This section searches 12 crystals that contain oxygen for one whose minimum direct gap is 6.2 eV, within 0.2 eV. Each candidate is calculated separately with HSE06@PBE in GPAW. Structural relaxation preceded these calculations and was performed with PBEsol. The following table gives the known mean atomic mass of every candidate.

| candidate | structure | mean atomic mass (u) |
|---|---|---|
| SrTaNO2 | C2/m | 62.91 |
| Li2AlGaO4 | C2/m | 21.82 |
| SiGeO4 | Imm2 | 27.45 |
| BaAg2O2 | I4_1/amd | 77.01 |
| ZrGeO4 | I-4m2 | 37.98 |
| CaTeO4 | P6_222 | 38.61 |
| LiYO2 | P2_1/c | 31.96 |
| Mg3HgO4 | Cm | 42.19 |
| La3YAl4O12 | Im-3m | 40.28 |
| LiHf2InO6 | Pmm2 | 57.47 |
| ZnCO3 | R-3c | 25.08 |
| Ca2ZrHfO6 | Fm-3m | 44.59 |

Earlier results for crystals that contain oxygen show that a higher mean atomic mass mostly goes with a smaller minimum direct gap. This tendency guided the choice of candidates.

Starting with Mg3HgO4, the calculated value is 1.9 eV.

To raise the result, a candidate with a lower mean atomic mass is selected: Li2AlGaO4 (21.82 u), giving 6.8 eV.

By a straight line through the last two points, the target corresponds to a mean atomic mass of about 24.31 u. ZnCO3, with 25.08 u, is the closest of the remaining crystals and gives 6.9 eV.

The result for ZnCO3 moved away from the target, contrary to the rule of thumb, so the mean atomic mass does not alone determine the outcome. The search continues. To lower the result, a candidate with a higher mean atomic mass is selected: LiYO2 (31.96 u), giving 5.9 eV.

The straight line through the two latest results indicates a mean atomic mass of about 29.90 u. Among those left, SiGeO4, at 27.45 u, is nearest. It yields 6.1 eV.

The calculation for SiGeO4 gives 6.1 eV, within the tolerance of the target. In total, five runs were made.